### Which of the crystals of space group R3m has the wanted effective electron mass

Which of 11 crystals of space group R3m has an effective electron mass of 0.36 mₑ, within 0.02 mₑ? The effective electron mass is calculated for one candidate at a time. The calculations use PBEsol in Quantum ESPRESSO 7.5. The minimum direct gap of every candidate is known from earlier calculations. Here they are.

```
candidate   minimum direct gap (eV)
Zn4Te3Se                       0.64
CaTiO2F2                       2.88
Al7Sb3As4                      0.49
YInSeS                         1.71
Si3Ge2                         0.84
ZnCd3Te3Se                     0.35
ZnAlGaO4                       1.91
GaAsO3                         3.37
CsLiTa2O6                      2.70
Zn5Cd2Te7                      0.82
Al3In2P5                       1.50
```

Among crystals of space group R3m, a larger minimum direct gap mostly goes with a larger effective electron mass. Earlier results show this. We use it to pick the next candidate. First comes Zn5Cd2Te7. Its result is 0.08 mₑ. Too low. The next candidate needs a larger minimum direct gap. That is Si3Ge2, at 0.84 eV. Its result is 0.28 mₑ. The result is below the target. A crystal with a larger minimum direct gap is needed. Al3In2P5 has a minimum direct gap of 1.50 eV, and it gives 0.35 mₑ. This is the crystal we were looking for.